From a set of 11 films that contain aluminium, a crystal with an electron affinity of 3.67 eV is sought, with a tolerance of 0.06 eV. The electron affinity is computed for one candidate at a time using r2SCAN in VASP.

Earlier calculations provide the band gap for every candidate, as summarised in the following table.

| candidate | crystal structure | film | band gap (eV) |
|---|---|---|---|
| AlGaAsP(010) | Cm | 5.9 Å | 0.699 |
| AlGa4As5(100) | Imm2 | 8.1 Å | 1.360 |
| ScAlO3(11-20) | R3c | 10.1 Å | 4.428 |
| AlIn2SbAs2(100) | Imm2 | 8.7 Å | 1.267 |
| AlIn2As3(010) | Imm2 | 6.3 Å | 0.797 |
| Al2Ga2AsP3(010) | Cm | 7.9 Å | 1.577 |
| AlSb(110) | zinc blende | 6.5 Å | 0.290 |
| AlGa2Sb2As(11-20) | P3m1 | 8.5 Å | 1.043 |
| Al4GeO8(001) | C2/m | 15.2 Å | 2.774 |
| Al3As2P(010) | Imm2 | 6.0 Å | 0.758 |
| AlGa3PN3(010) | Cm | 6.7 Å | 2.021 |

For films that contain aluminium, previous results indicate that the electron affinity is mostly smaller where the band gap is larger. The next candidate is chosen on this basis.

Al2Ga2AsP3(010) is taken as the first candidate. The calculated electron affinity is 4.15 eV.

This is too high, so a crystal with a larger band gap is chosen next: Al4GeO8(001), with a band gap of 2.774 eV. It gives 4.10 eV.

Since the result exceeds the target, the next candidate should have a larger band gap. ScAlO3(11-20), at 4.428 eV, is selected and yields 2.49 eV.

The search ends without a match. Based on the results so far and the rule that guided the search, the wanted crystal should have a band gap between 2.774 eV and 4.428 eV, but none of the remaining candidates falls in that interval. After three runs, the closest result was that of Al4GeO8(001), at 4.10 eV.